## Finding the thickness of a film with (010) faces that gives Ca2ZrSnS6 (P2_1/c) the wanted ionisation energy

For Ca2ZrSnS6 (P2_1/c) we search for the thickness of a film with (010) faces that gives an ionisation energy of 5.41 eV within 0.03 eV. Each run is a PBEsol calculation in VASP. Calculations can be done at 3.5, 7, 10.5 and 14 Å, and at no other setting.

Our first setting is 7 Å. It gives 5.88 eV.

Too high, but one point says nothing about the direction. A second run at 14 Å gives 6.08 eV.

Going the other way this time, we run at 3.5 Å and obtain 5.40 eV.

The run at 3.5 Å gives 5.40 eV, within tolerance. We needed three runs to get there.